## The biaxial strain in its plane that gives ZrNbTe2S2 (single layer) a chosen density of states near the Fermi level

Calculations with PBEsol, run in VASP, were used to find the biaxial strain in its plane that brings the density of states near the Fermi level of ZrNbTe2S2 (single layer) to 0.577 states/eV per atom, allowing a deviation of 0.007 states/eV per atom. Calculations for this entry are available only at -2.4, -1.2, 0, +1.2 and +2.4 %.

A first calculation at -1.2 % returns 0.520 states/eV per atom. The result is below what is sought. To learn which way the setting should change, a second calculation is done at +1.2 %, which gives 0.607 states/eV per atom. A linear estimate from the last two results puts the target near +0.4 %, so the next run is at 0 %, the closest setting available, and gives 0.574 states/eV per atom. The target of 0.577 states/eV per atom is met at 0 %, where the value is 0.574 states/eV per atom, after three runs in total.